Finding the thickness of a film with (010) faces that gives SrAgBiSe3 (P2_1/m) a chosen electron affinity

Goal: find the thickness of a film with (010) faces at which the electron affinity of SrAgBiSe3 (P2_1/m) equals 4.76 eV to within 0.03 eV. Method: HLE17 calculations in VASP. Before these calculations, the structures had been relaxed with HSE06, which is a different method. Runs can be done at 4.2, 6.3, 8.4 and 10.4 Å, and at no other setting.

At 4.2 Å, the first run gives 4.13 eV.

The result of the first run, made at the edge of the range of settings, was below the target. This leaves settings on one side only. Of these, 8.4 Å is run next, with the result 4.63 eV.

Continuing in the same direction, we run at 10.4 Å. The result is 4.75 eV.

The value is close enough to the target of 4.76 eV, so no further run is needed.